At which biaxial strain in the (0001) plane does the band gap of GaAlN2 (P3m1) reach 2.55 eV, within 0.01 eV? WC calculations in FLEUR are used to find out. Before these calculations, the structures were relaxed with PBE. Runs are restricted to -2, -1, 0, +1 and +2 %, with no intermediate settings possible.

We start at 0 % and obtain 2.52 eV. With the value too low and only one point so far, the next calculation is placed at +2 %, which yields 2.36 eV. Since the value moved away from the target, the search turns to the other side, at -1 %, which gives 2.55 eV. That matches the target of 2.55 eV within the tolerance, and the search stops here.

The table gives every run in the order of execution.

```json
[
  {"strain (%)": 0, "band gap (eV)": 2.52},
  {"strain (%)": 2, "band gap (eV)": 2.36},
  {"strain (%)": -1, "band gap (eV)": 2.55}
]
```